The search concerned 11 single layers. An effective electron mass of 0.171 mₑ, with a tolerance of 0.020 mₑ, was to be found, and the candidates were calculated one at a time at the LDA (VWN) level with FLEUR MaX-R8.1. The calculations were based on structures relaxed in advance with PBE+D3(BJ). For each candidate, the minimum direct gap was determined in earlier calculations. These values are listed in the following table.

| candidate | minimum direct gap (eV) |
|---|---|
| SnS2 | 1.663 |
| Bi2TeSe2 | 1.180 |
| ZrNCl | 2.077 |
| In2TeSe | 1.010 |
| MgI2 | 3.894 |
| PtS2 | 1.839 |
| ZrSe2 | 1.022 |
| WS2 | 1.905 |
| CaClF | 3.591 |
| MoS2 | 1.784 |
| Sb2S3 | 0.968 |

The selection is guided by earlier results for single layers, in which a larger minimum direct gap mostly went with a larger effective electron mass.

ZrSe2 was calculated first, yielding an effective electron mass of 0.325 mₑ. A result above the target was obtained, so Sb2S3 was selected, having a smaller minimum direct gap of 0.968 eV. The calculation gave 0.147 mₑ. The value falls short of the target. Accordingly, In2TeSe, whose minimum direct gap is larger at 1.010 eV, was calculated next and yielded 0.162 mₑ. This crystal meets the tolerance and is recorded as the result of the search, which required three runs.